Here the target is a volume per atom of 27.6 Å³ for Mg3BiAs2P (P-6m2), within 0.1 Å³, and the quantity we vary is the pressure. Calculations are done with PET-OMAD-S+D3(BJ) in UPET. Keep in mind that calculations are available only at 0, 0.5, 1, 1.5 and 2 GPa, so the answer has to be one of these settings.

The first run, at 0 GPa, gives 28.2 Å³.
So far the result is too high. Recall that pressure lowers the volume per atom. Following that, we try 1 GPa next and obtain 27.6 Å³.
The result lies within the tolerance, and we are done.